# Reaching a target transverse strain in SrCaRu2O6 (I-42m) by varying the strain along [100] under uniaxial stress

At which strain along [100] under uniaxial stress does the transverse strain of SrCaRu2O6 (I-42m) come to -0.557 %, within 0.070 %? This is determined here by calculations with SevenNet-0, carried out in SevenNet 0.13.0. Only the settings -2, -1, +1 and +2 % were available for the runs.

The search begins at +2 %, with a result of -0.678 %.
At this point the result is too low. It is known that a crystal that is stretched in one direction usually shrinks across it. This points the search toward +1 %, where the value is -0.340 %.
Both neighbouring settings, +1 % and +2 %, miss the tolerance, although the target of -0.557 % lies between their results. The search therefore reports +2 % as the closest, with -0.678 %. Interpolating linearly between the two results gives an estimate of about +1.6 %.